Aim: find the biaxial strain in the (001) plane at which Al5Cu6 (C2/c) has a density of 5.30 g/cm³, within 0.01 g/cm³. The runs use EAM in LAMMPS. The set-up allows 0, +1, +2 and +3 % only, so any answer has to come from one of these.

At 0 % the calculation returns 5.43 g/cm³. Because stretching a crystal usually lowers its density, and the current value is too high, +1 % is the setting to try next. It gives 5.39 g/cm³. A straight line through the last two runs reaches the target at about +3.2 %. The nearest setting available is +3 %, which gives 5.30 g/cm³. Inside the tolerance, so no further runs are needed. Three runs in all.

The runs above are tabulated here in the sequence they were done.

| strain (%) | density (g/cm³) |
|---|---|
| 0 | 5.43 |
| 1 | 5.39 |
| 3 | 5.30 |